# YSc3InN5 (R3m): setting the volume per atom by biaxial strain in the (0001) plane

The question is which biaxial strain in the (0001) plane brings the volume per atom of YSc3InN5 (R3m) to 12.780 Å³, within 0.030 Å³. Calculations with SevenNet-0 in SevenNet answer it. Runs are possible only at 0, +1.2, +2.4 and +3.6 %.

Starting at 0 % yields 12.400 Å³. So far the result is too low. Since stretching a crystal usually gives it more volume, the next setting is +1.2 %. It gave 12.585 Å³.

A straight line through the last two results points to roughly +2.5 %. The next run uses +2.4 %, the nearest setting. It yields 12.767 Å³. This is close enough to 12.780 Å³. The search is complete.